Which of 12 crystals that contain yttrium has a Young's modulus of 92.70 GPa, within 8.00 GPa? We calculate the Young's modulus one candidate at a time with MACE-MPA-0+D3(BJ) in MACE. The volume per atom of each candidate is known from earlier calculations and is listed in the following table.

| candidate | structure | volume per atom (Å³) |
|---|---|---|
| YAl2InO6 | Cm | 12.495 |
| Ba2YTaO6 | P4/mmm | 15.367 |
| NaLiY2S4 | P1 | 20.633 |
| LuYO3 | C2/m | 13.028 |
| YSc4In2N7 | Cm | 12.064 |
| Y2ScInN4 | P2/m | 13.107 |
| La3YI4O4 | I4mm | 24.998 |
| Y2Sc3AlN6 | Cm | 11.937 |
| YAlO3 | cubic perovskite | 10.008 |
| Y2AlGa2InN6 | P1 | 13.676 |
| Y2O3 | R-3c | 14.670 |
| Y2SiGeO7 | Cm | 13.731 |

Since earlier results for crystals that contain yttrium show a larger volume per atom mostly accompanying a lower Young's modulus, the search among them relied on this tendency. Starting with LuYO3, the calculated Young's modulus is 153.29 GPa. To bring the result down, we choose a crystal with a larger volume per atom, Ba2YTaO6 at 15.367 Å³, which gives 202.13 GPa. The result for Ba2YTaO6 moved away from the target, against the rule of thumb, so the volume per atom is not all that counts. The search continues. With the result too high, the search moves to NaLiY2S4, whose volume per atom of 20.633 Å³ is larger, and obtains 90.81 GPa. This is the crystal that was sought, and the search ends here.